At what strain along [1-100] under uniaxial stress does Ru4Si3Ge (R3) reach a volume per atom of 13.20 Å³, to within 0.01 Å³? To find out, we run r2SCAN calculations in the unnamed code at several settings. The set of settings that can be run is fixed to -2.4, -1.2, 0, +1.2 and +2.4 %.

At 0 %, the first calculation comes out at 13.34 Å³. So far the value is too high, and stretching a crystal usually gives it more volume. That points to -2.4 % as the next setting, and it gives 13.20 Å³. The result of 13.20 Å³ at -2.4 % is within tolerance, and the search ends here after two runs.